### Adjustment of the biaxial strain in the (0001) plane for a chosen density of HfAl2 (P6_3/mmc)

I searched for the biaxial strain in the (0001) plane at which the calculated density of HfAl2 (P6_3/mmc) equals 7.34 g/cm³ within 0.02 g/cm³. All runs used r2SCAN in VASP. Only a fixed set of settings could be run, namely 0, +1, +2 and +3 %.

A first run at 0 % resulted in 7.56 g/cm³. It is known that stretching a crystal usually lowers its density. Because the current value was too high, this pointed to +2 % as the next setting, and the run there gave 7.34 g/cm³. Since this value lies within the tolerance, no further runs were needed, and the search took two runs in total.